## Finding the biaxial strain in the (001) plane that gives Zr2HfTiO8 (I-42m) a chosen band gap

Our task is to find the biaxial strain in the (001) plane for which the band gap of Zr2HfTiO8 (I-42m) comes to 3.87 eV, allowing a deviation of 0.01 eV. The calculations are done with r2SCAN in the unnamed code. Runs were not possible at arbitrary settings. We could use 0, +0.75, +1.5 and +2.25 % and no others.

At 0 %, the starting point, the calculation yields 3.91 eV. We started at the edge of the range of settings. That result was too high, which left only the settings on one side as candidates. Of these, +1.5 % came next, with a result of 3.82 eV.

From a linear estimate based on the last two runs, about +0.67 % should reach the target. The closest setting available is +0.75 %, giving 3.87 eV. This meets the target: at +0.75 %, the value is 3.87 eV. The search took three runs.